## Target work function: a search among films with (111) faces

This memo tracks a search through 10 films with (111) faces for a work function of 4.3 eV, within 0.1 eV. Each candidate is run separately with LDA in VASP. From earlier calculations, the candidates have the following values of mean nearest-neighbour distance:

| candidate | crystal structure | film | mean nearest-neighbour distance (Å) |
|---|---|---|---|
| Al9Co5Sb6(111) | – | 11 Å, Sb at the surface | 2.530 |
| Ni5Ru2(111) | – | 14 Å, Ru at the surface | 2.422 |
| Mg9CdBi2(111) | – | 8 Å, Bi at the surface | 3.052 |
| NiSi2(111) | fluorite | 9.3 Å | 2.293 |
| Al2In4Au3(111) | – | 11 Å, Al at the surface | 2.766 |
| Sn(111) | fcc | 8.2 Å | 3.155 |
| AuSn2(111) | fluorite | 11.5 Å | 2.838 |
| Au3Pt2(111) | – | 12 Å, Pt at the surface | 2.808 |
| Ru(111) | fcc | 13.0 Å | 2.603 |
| LuYMg6(111) | – | 10 Å, Y at the surface | 3.100 |

The choice is guided by earlier results for films with (111) faces, where a larger mean nearest-neighbour distance usually came with a smaller work function. We start with Mg9CdBi2(111). Its work function is 4.0 eV. Below target, so on to AuSn2(111), where the mean nearest-neighbour distance is smaller (2.838 Å). It gives 4.3 eV. So this is the one, and the search ends here.